Target: density of Nb4AsP3 (Cm) equal to 6.740 g/cm³ ± 0.010 g/cm³, varying the biaxial strain in the (001) plane. Method: MACE-MPA-0, run in MACE 0.3.16. The set of permitted settings is restricted to 0, +1, +2 and +3 %.

The search begins at 0 %, where the value obtained is 7.002 g/cm³. Present result: too high. Relevant relation: stretching a crystal usually lowers its density. Next setting: +2 %. Result at +2 %: 6.831 g/cm³. A straight line through the two most recent runs puts the target at roughly +3.1 %. The next run uses +3 %, the closest possible setting, and yields 6.746 g/cm³. With this result the target of 6.740 g/cm³ is reached within the tolerance, and the search stops.